### Selecting a crystal from crystals that contain indium by its Debye temperature

Here 15 crystals that contain indium are screened for a Debye temperature of 258 K, within 9 K. The Debye temperature of each candidate is computed separately with r2SCAN in VASP 6.6.1.

Each candidate's mean atomic mass is already available. The values are given below.

| candidate | mean atomic mass (u) |
|---|---|
| Ga4InAs5 (I-4) | 76.83 |
| In4SbP2N (Pmm2) | 82.12 |
| Sc2AlInN4 (P-4m2) | 35.97 |
| Ga2In5As7 (R3m) | 88.43 |
| InAlSb2 (P3m1) | 96.33 |
| AlInAs2 (P3m1) | 72.91 |
| In2AsP (Pmn2_1) | 83.88 |
| InPt3 (Cu3Au type) | 175.01 |
| In3AgSb2Te2 (P-4m2) | 118.88 |
| Ga2InP3 (P3m1) | 57.86 |
| InAu3 (Cu3Au type) | 176.43 |
| In2Ag2TeSe3 (C2) | 101.24 |
| InN (wurtzite) | 64.41 |
| InAu2Sn (P-6m2) | 156.87 |
| CaMgInAgSe4 (I-4) | 75.37 |

Earlier results for crystals that contain indium point to a relation between mean atomic mass and Debye temperature. A higher mean atomic mass mostly comes with a lower Debye temperature. The search is guided by this relation. InAlSb2 is calculated first. The result is 242 K. Being below the target, this calls for a candidate with a lower mean atomic mass. In2AsP, at 83.88 u, gives 275 K. A straight line through the last two results puts the target at a mean atomic mass of about 90.29 u. Of the crystals left, Ga2In5As7 comes nearest (88.43 u) and gives 262 K. With this result, the target of 258 K is met within the tolerance. The crystal sought has thus been found.